## Finding the biaxial strain in the (0001) plane that gives GaAlN2 (P3m1) the birefringence we want

The question here is simple: which biaxial strain in the (0001) plane gives GaAlN2 (P3m1) a birefringence of 0.0068, to within 0.0030? We answer it step by step with PBEsol calculations in the unnamed plane-wave code. Runs are possible at -3, -1.5, 0, +1.5 and +3 %, and at no other settings in between or beyond these.

A first run at 0 % returns 0.0373. This is above the target. To see which way to move, we need a second run, so we try +1.5 % and get 0.0218. If we draw a straight line through the last two results, it meets the target at roughly +3.0 %. We therefore run at +3 %, the closest available setting, and get 0.0086. This is within the tolerance, so the search ends here.